Locating the biaxial strain in the (001) plane at which Ta2Se8I (I422) attains a prescribed density

We ask what biaxial strain in the (001) plane brings the density of Ta2Se8I (I422) to 6.117 g/cm³, allowing a deviation of 0.020 g/cm³. The answer is sought through calculations with PBE in GPAW. Runs are possible at no settings other than -1.6, -0.8, 0, +0.8 and +1.6 %, so the question can be answered only to within the spacing of this set.

At 0 %, the starting point, the result is 6.012 g/cm³. It is known that stretching a crystal usually lowers its density. With the current value too low, this fixes the side on which the search must continue, and the run with -0.8 % returned 6.104 g/cm³. The value is within the tolerance, so the search stops at this point.